To find the pressure at which InBSbAs (R3m) had a density of 6.730 g/cm³, within 0.010 g/cm³, a series of PBEsol calculations was run in Quantum ESPRESSO. Only the settings 0, 1, 2 and 3 GPa were available for the runs.

The search began at 0 GPa, which gave 6.447 g/cm³. At this stage the result was too low. It is known that pressure raises the density, so the search moved to 1 GPa. There the value was 6.548 g/cm³.

A linear estimate from the last two runs put the target at about 2.8 GPa, so the next run was made at the nearest available setting, 3 GPa. It gave 6.728 g/cm³. This was within the tolerance, and the search ended there.